Search among crystals of space group Imm2 for a target longitudinal speed of sound

The aim was to find which of 11 crystals of space group Imm2 had a longitudinal speed of sound of 7.53 km/s, within 0.10 km/s. The longitudinal speed of sound was calculated with SevenNet-0 in SevenNet 0.13.0 for one candidate at a time.

Previously calculated values of the volume per atom for the candidates were as follows.

| candidate | volume per atom (Å³) |
|---|---|
| Cd2HgS3 | 26.58 |
| TaNb5N6 | 11.07 |
| AlGa3InP5 | 21.84 |
| AlGa3InN5 | 12.28 |
| AlGa3InAs5 | 24.84 |
| BaSrRu2O6 | 13.05 |
| SiC | 10.50 |
| Nb2PbS | 19.36 |
| Nb2CO | 11.49 |
| Hf2Ti2NbC4N | 11.30 |
| TaNb5As2P4 | 16.81 |

For crystals of space group Imm2, previous results indicated that the volume per atom and the longitudinal speed of sound mostly moved in opposite directions, those with a larger volume per atom having a lower longitudinal speed of sound. This informed the selection.

Starting with AlGa3InP5, the calculation gave 5.38 km/s.

The value lay below the target, so the search moved to a smaller volume per atom. For BaSrRu2O6, with 13.05 Å³, the calculation gave 5.30 km/s.

The value for BaSrRu2O6 departed from the target rather than approaching it, indicating that factors other than the volume per atom were involved. As the value fell short of the target, the next candidate was TaNb5N6, whose volume per atom was smaller at 11.07 Å³. The result was 7.59 km/s.

With this result the search was complete, as the crystal met the target.